This memo sets out a search among 9 crystals that contain tellurium for a density of states at the Fermi level of 1.03 states/eV per atom within 0.03 states/eV per atom, calculating one candidate at a time with PBEsol in GPAW. Previous calculations provide the mean nearest-neighbour distance for each candidate, as follows.

| candidate | mean nearest-neighbour distance (Å) |
|---|---|
| MgFeTe2 (P-4m2) | 2.652 |
| CdTe (rock salt) | 2.993 |
| Hg2TeS (R-3m) | 2.830 |
| GeTe (NiAs type) | 2.967 |
| In2TeS (R-3m) | 2.882 |
| Ga2TeS (R-3m) | 2.706 |
| MgNiTe2 (P-4m2) | 2.542 |
| Cd4Te2SeS (P2/m) | 2.825 |
| MgCoTe2 (P-4m2) | 2.544 |

For crystals that contain tellurium, previous results indicate that the density of states at the Fermi level is mostly lower where the mean nearest-neighbour distance is larger. The choice of the next candidate follows this trend.

1. We began with Ga2TeS, which gives 0.42 states/eV per atom.
2. This is below the target, so a crystal with a smaller mean nearest-neighbour distance was chosen next: MgCoTe2, whose mean nearest-neighbour distance is 2.544 Å. It gives 1.01 states/eV per atom.

This crystal meets the requirement, and no further candidates need checking.